The aim was to find which of 12 films that contain sulfur has an ionisation energy of 5.69 eV, within 0.05 eV. Candidates were calculated one after another using PBEsol in Quantum ESPRESSO. The band gap of each candidate is known from earlier calculations and is listed below.

| candidate | crystal structure | film | band gap (eV) |
|---|---|---|---|
| GeSnSeS(11-20) | R3m | 8.0 Å | 0.7 |
| Zn2Cd3Se2S3(11-20) | R3m | 8.1 Å | 1.7 |
| AlGa2InS6(010) | Cm | 3.7 Å | 1.4 |
| TiSnS4(110) | Imma | 5.0 Å | 0.7 |
| Mg2Zn3Se2S3(11-20) | R3m | 7.9 Å | 2.6 |
| Ga4CdSb4S(11-20) | R3m | 4.3 Å | 1.2 |
| MgZn3S4(100) | Pmn2_1 | 7.7 Å | 2.8 |
| Pb2SeS(100) | P4/nmm | 4.3 Å | 1.6 |
| SrSnS2(110) | – | 8 Å, Sn at the surface | 1.0 |
| Si3SO5(110) | – | 11 Å, S at the surface | 3.0 |
| Mg5TeS4(100) | I-4m2 | 6.2 Å | 1.8 |
| Sn2PbSe2S(10-10) | P-3m1 | 7.3 Å | 0.5 |

Among films that contain sulfur, a larger band gap mostly goes with a higher ionisation energy, according to earlier results. We use this to guide the search.

We started with Si3SO5(110), which gave 7.07 eV.

Since the value was above the target, we chose a crystal with a smaller band gap. The choice was AlGa2InS6(010), at 1.4 eV, which gave 5.69 eV.

It is therefore the crystal that was looked for. The search required two runs.